### Ni4N (Pm-3m): biaxial strain in the (110) plane required for a given strain normal to the plane

The question was at which biaxial strain in the (110) plane the strain normal to the plane of Ni4N (Pm-3m) would be 0.57 %, with a tolerance of 0.10 %. It was answered by runs with MACE-MPA-0 in MACE. At no setting other than -1, -0.5, +0.5 and +1 % was a run possible.

The search began at +1 %, where the calculation gave -0.95 %. It was known that a crystal that is stretched in a plane usually gets thinner across it. As the value was too low, +0.5 % was chosen next, and it gave -0.49 %. The straight line through the two most recent results crossed the target near -0.65 %. At -0.5 %, the nearest available setting, the result was 0.51 %. The target of 0.57 % was thereby met within the tolerance, and the search ended after three runs.